Among 11 crystals that contain aluminium, we look for a minimum direct gap of 1.02 eV. A deviation of up to 0.08 eV is accepted. Candidates are calculated one by one with PBEsol+D3(BJ), using GPAW.

The table lists the mean nearest-neighbour distance for each candidate. These values come from earlier calculations.

| candidate | structure | mean nearest-neighbour distance (Å) |
|---|---|---|
| Al2AsP | Pmn2_1 | 2.37 |
| GaAlSb2 | R3m | 2.63 |
| Al2GaSb3 | P3m1 | 2.63 |
| GaAlAs2 | R3m | 2.44 |
| GaAlP2 | R3m | 2.35 |
| LiAlO2 | R-3m | 1.96 |
| GaAlN2 | R3m | 1.90 |
| Al3Sb2As | P3m1 | 2.54 |
| Al2Te3 | R3 | 2.56 |
| Al2InAsP2 | I-4m2 | 2.40 |
| Al2BAsP2 | I-4m2 | 2.21 |

In crystals that contain aluminium, mean nearest-neighbour distance and minimum direct gap mostly move in opposite directions: a larger mean nearest-neighbour distance goes with a smaller minimum direct gap. Earlier results show this, and we use it here.

We calculate GaAlP2 first. It gives 1.90 eV. Above the target. Next candidate: GaAlAs2, with a larger mean nearest-neighbour distance of 2.44 Å. Result: 0.98 eV. So this is the crystal we were looking for.